Calculations with LDA in VASP 6.6.1 were used to determine the biaxial strain in the (0001) plane at which AlP (wurtzite) attains a minimum direct gap of 2.638 eV, within 0.020 eV. Only the settings -2.25, -1.5, -0.75 and 0 % are accessible in the present set of runs.

Our initial setting of 0 % gives 2.338 eV. -1.5 % was tried next, because the first run, made at the end of the range of settings, gave a value that was too low and left candidates on one side only. It gave 2.591 eV. Because the previous step did not go far enough, the next run was at -2.25 %. It gives 2.713 eV. Linear interpolation between the results for the adjacent settings -2.25 % and -1.5 % reaches the target of 2.638 eV at about -1.79 %, but no available setting lies there. Both results fall outside the tolerance, and the closer one, 2.591 eV, belongs to -1.5 %.